The goal is the biaxial strain in the (001) plane at which K4Li2AsP (Amm2) has a minimum direct gap of 0.925 eV, to within 0.010 eV. Each run uses PBE in Quantum ESPRESSO 7.5. Only -3, -1.5, 0, +1.5 and +3 % are open to calculation.

We start at 0 % and get 0.991 eV.

The value is too high, and one point gives no direction. A second run at +1.5 % gives 0.931 eV. This is within the tolerance. The search ends.